We search 12 crystals of space group Cm for one with a band gap of 0.776 eV, within 0.060 eV. Each candidate is calculated in turn with PBE+D3 in Quantum ESPRESSO. Structure relaxation had been done separately, with PBEsol.

The known mean atomic mass of each candidate is given in the following table.

\begin{tabular}{lr}
\hline
candidate & mean atomic mass (u) \\
\hline
InAlN2 & 42 \\
Sn4Se3S5 & 73 \\
Zn6Te5Se & 92 \\
Mg6Te5Se & 72 \\
AlGaIn2N4 & 48 \\
Al4BiSb3 & 85 \\
K3Na3Cu6As4 & 54 \\
Hg6Te5Se & 160 \\
AlGa9In2N12 & 44 \\
AlGaIn2O6 & 42 \\
Cd6Te5Se & 116 \\
K3Na3Au6As4 & 104 \\
\hline
\end{tabular}

Earlier work on crystals of space group Cm shows that their band gaps mostly fall as their mean atomic masses grow, so the mean atomic mass of a candidate is a fair guide to its band gap. We start with Sn4Se3S5, which gives 0.517 eV. Too low, so we pick a lower mean atomic mass. For K3Na3Cu6As4, with 54 u, we get 0.727 eV. This crystal is the one we were looking for.